Calculations with VASP 6.6.1, using r2SCAN+D3(BJ), are performed candidate by candidate in order to find which of 11 crystals that contain tungsten has a formation energy of -0.382 eV/atom, within 0.030 eV/atom.

For each candidate the volume per atom has been computed before, and the results are set out here.

| candidate | structure | volume per atom (Å³) |
|---|---|---|
| WMoSeS3 | Pm | 18.547 |
| VWMo2Te8 | Pm | 24.962 |
| W4Te3Se5 | Pm | 22.514 |
| W3SnSe8 | Imm2 | 22.105 |
| ReWS4 | P2_1/m | 18.307 |
| NbW3Te8 | Pm | 25.699 |
| WTeSe | P6_3mc | 22.827 |
| W3MoSe4S4 | Pm | 19.226 |
| W2SeS3 | P2_1/m | 18.657 |
| NbW3S8 | Imm2 | 18.217 |
| WMo3S8 | Pmm2 | 17.890 |

Earlier results for crystals that contain tungsten show that those with a larger volume per atom mostly have a higher formation energy, and this guides the choice of candidate.

The first candidate is WTeSe, whose formation energy comes out at -0.323 eV/atom. To lower the result, a candidate with a smaller volume per atom is needed, and W3SnSe8 (22.105 Å³) is calculated next, giving -0.353 eV/atom. W3SnSe8 meets the target with -0.353 eV/atom, after two runs.